At which biaxial strain in the (110) plane does the minimum direct gap of BN (zinc blende) reach 8.0 eV, within 0.1 eV? Calculations with PBE in FLEUR answer this. Before these calculations, the structures had been relaxed with another method, PBEsol. Calculations are available only at the following settings: 0, +1, +2 and +3 %.

The first run, at 0 %, gives 8.9 eV. Since the first run already sat at one end of the range of settings and its value was too high, the remaining candidates all lie on one side of it. Of these, +2 % comes next, and it gives 8.3 eV.

A linear estimate from the last two runs puts the target at about +3.0 %. The nearest setting we can use is +3 %, and it gives 8.0 eV. With this, the target of 8.0 eV is met within the tolerance, and the search is complete.

For reference, the runs described above are collected in the following table, in the order they were carried out.

```
strain (%)  minimum direct gap (eV)
0                               8.9
2                               8.3
3                               8.0
```